# A screen of crystals that contain thallium for a desired effective electron mass

Which of 13 crystals that contain thallium reaches an effective electron mass of 0.342 mₑ, within 0.020 mₑ? To answer this, the effective electron mass is calculated with r2SCAN in VASP 6.6.1, one candidate after another.

For each of the candidates, the minimum direct gap is known from previous calculations, as summarised in the table that follows.

```
candidate   structure  minimum direct gap (eV)
AlGa3TlP5         R3m                      1.0
Tl2AgBiCl6      Fm-3m                      2.5
KTl2AsO4        I-42m                      1.3
CsTlCl3         Fm-3m                      1.8
TlF         rock salt                      2.4
ScTlSe2        I4/mcm                      1.6
Tl3AsSe2S          Cm                      1.0
Y2Tl2S3O           Pm                      2.2
VTlF8            Amm2                      2.7
KTlI2           P-3m1                      3.4
Na3TlF6         Fm-3m                      4.2
NaTl2RhF6       Fm-3m                      2.4
TlGeI3            R3m                      1.1
```

Previous results for crystals that contain thallium suggest a common trend: where the minimum direct gap is larger, the effective electron mass is mostly larger as well, and the search draws on this. The first crystal calculated is NaTl2RhF6, which gives 1.061 mₑ. Since this is too high, a crystal with a smaller minimum direct gap is taken next: AlGa3TlP5, with a minimum direct gap of 1.0 eV, which gives 0.115 mₑ. Drawing a straight line through the two most recent results places the target near a minimum direct gap of 1.3 eV, so KTl2AsO4, the closest of those left at 1.3 eV, is calculated next and yields 0.509 mₑ. From a straight line through the last two results, the target should correspond to a minimum direct gap of roughly 1.2 eV, and the nearest remaining candidate, TlGeI3 with 1.1 eV, gives 0.334 mₑ. This crystal thus meets the target of 0.342 mₑ, which concludes the search.